Thickness of a hydrogen-capped film with (110) faces needed for a given ionisation energy in SiGe (zinc blende)

At what thickness of a hydrogen-capped film with (110) faces does the ionisation energy of SiGe (zinc blende) come to 5.15 eV, within a tolerance of 0.03 eV? Calculations with LDA in VASP are used to find out. Atomic positions and cells were taken from a prior relaxation with PBE. For this question the available runs cover 4, 9.9, 15.9 and 21.8 Å only.

The search begins at 15.9 Å, where the result is 4.57 eV.

This is too low, and since a single run does not show which way to go, a second one is made at 4 Å, giving 5.16 eV. The value is close enough to the target of 5.15 eV, which ends the search after two runs.